Density of HfPtS4 (P2/m) as a function of biaxial strain in the (100) plane

The aim is to find the biaxial strain in the (100) plane at which HfPtS4 (P2/m) has a density of 7.108 g/cm³ within 0.020 g/cm³, using PBE+D3(BJ) calculations in GPAW. Runs are available only at -3.6, -2.4, -1.2 and 0 %.

Run 1 at 0 %: 7.011 g/cm³. The last result is too low. Given that stretching a crystal usually lowers its density, the search continues with -1.2 %. The result there is 7.108 g/cm³. The search is complete after two runs, since this value is within the tolerance.